Which of 14 crystals of space group Immm has a density of 4.995 g/cm³, within 0.300 g/cm³? To find out, the density is calculated with PBE in VASP 6.6.1, one candidate at a time.

The mean atomic masses of all candidates are known from the start:

| candidate | mean atomic mass (u) |
|---|---|
| CsAs3 | 89 |
| K | 39 |
| MgSc2C2 | 28 |
| KGa2 | 60 |
| HfB | 95 |
| Li2TiO2 | 19 |
| Li2B | 8 |
| Hf2H5 | 52 |
| Lu2AlSb2 | 124 |
| ScInS3 | 51 |
| CsTaB | 108 |
| MgCd2Te3 | 105 |
| IrSi2Ge2 | 79 |
| ZnS | 49 |

A pattern from earlier results for crystals of space group Immm helps here: those whose mean atomic mass is higher mostly have a density that is higher.

For ScInS3, the first candidate, the result is 2.368 g/cm³.

The result lies below the target. We move to a crystal with a higher mean atomic mass, CsAs3 (89 u), and get 4.867 g/cm³.

The value lies within the tolerance, which makes this crystal the answer to the search.